**Crystals that contain strontium with a target maximum zone-centre phonon frequency without LO shift: a computational search**

We search 10 crystals that contain strontium for a maximum zone-centre phonon frequency without LO shift of 597.7 cm⁻¹, allowing a tolerance of 30.0 cm⁻¹. Each candidate is treated individually with UPET 0.3.1 at the PET-OMat-S level. Earlier calculations provide the volume per atom for every candidate, as summarised in the following table.

| candidate | structure | volume per atom (Å³) |
|---|---|---|
| SrHfRu2Ge2 | Pmn2_1 | 19.5 |
| Rb2Sr2I3Cl3 | Pmmm | 45.5 |
| BaSrIn4As4 | P-3m1 | 30.3 |
| SrH2 | fluorite | 16.9 |
| Sr2HfMnO6 | I4/m | 12.6 |
| SrGa2As2 | P2_1/c | 25.1 |
| SrZrZn4Sb4 | P2/m | 25.5 |
| SrCuSb | half-Heusler | 26.2 |
| SrLi2CdH6 | P4/mmm | 9.9 |
| Sr3VMnO8 | R3m | 14.5 |

As earlier results for crystals that contain strontium show, candidates whose volume per atom is larger usually have a maximum zone-centre phonon frequency without LO shift that is lower. The search is steered by this trend.

We begin with Sr3VMnO8, for which the maximum zone-centre phonon frequency without LO shift comes out as 864.0 cm⁻¹.

With the result too high, SrHfRu2Ge2 is selected for its larger volume per atom (19.5 Å³). Its calculated value is 244.2 cm⁻¹.

Drawing a straight line through the last two points, the target corresponds to a volume per atom near 16.6 Å³. Of those left, SrH2 is closest at 16.9 Å³, and its result is 849.6 cm⁻¹.

The search thus closes without a result. Within the framework of the guiding rule, the results indicate that the wanted crystal should have a volume per atom from 16.9 Å³ to 19.5 Å³, a range that contains none of the untried candidates. The closest result, obtained for SrH2, was 849.6 cm⁻¹.